## Search over pressure for a set density of TaVO5 (P2/m)

Question: at which pressure does the density of TaVO5 (P2/m) reach 6.30 g/cm³, within 0.04 g/cm³? Calculations with r2SCAN in VASP are used to find out. Calculations are limited to 0, 2.5, 5 and 10 GPa.

Starting at 10 GPa, the calculation gives 6.38 g/cm³. Pressure raises the density. With the value too high, that points to 2.5 GPa as the next setting. Result: 6.02 g/cm³. Between 2.5 GPa and 10 GPa the value must cross the target. At 5 GPa the result is 6.16 g/cm³. Neighbouring settings 5 GPa and 10 GPa bracket 6.30 g/cm³, and neither result is within the tolerance. So no setting is found. 10 GPa comes closest with 6.38 g/cm³. Interpolating linearly gives about 8.2 GPa for the target.